Calculations with rigid-ion Morse in LAMMPS are used to find the share of Sc replaced by Al at which the mean nearest-neighbour distance of Sc2O3 (R-3c) equals 1.8487 Å to within 0.0100 Å. Calculations are restricted to the settings 0, 25, 50, 75 and 100 %.

The first run, at 100 %, gives 1.8163 Å.

With 75 %, the next run gives 1.8483 Å. This follows from the first run, which used the outermost setting and returned a value that was too low, so only one side of the range was left to search.

That meets the target of 1.8487 Å within the set tolerance, so no further runs are needed.